Tuning the lattice parameter a of SnO2 (rutile) by pressure

This search aimed to find the pressure that brings the lattice parameter a of SnO2 (rutile) to 4.710 Å, within 0.005 Å. All runs used LAK in VASP 6.6.1. The possible settings were 0, 4, 8 and 12 GPa, and runs were restricted to these.

The first run, at 4 GPa, gave 4.743 Å. Because pressure usually shortens the lattice parameters and the last result was too high, the next setting followed directly: 12 GPa. Its run gave 4.681 Å. A straight line through the last two runs reached the target at about 8.3 GPa. The nearest available setting was 8 GPa, which gave 4.711 Å. With that, the target was met and the search was closed.

For reference, all runs are given below in the order in which they were performed.

```json
[
  {"pressure (GPa)": 4, "a (Å)": 4.743},
  {"pressure (GPa)": 12, "a (Å)": 4.681},
  {"pressure (GPa)": 8, "a (Å)": 4.711}
]
```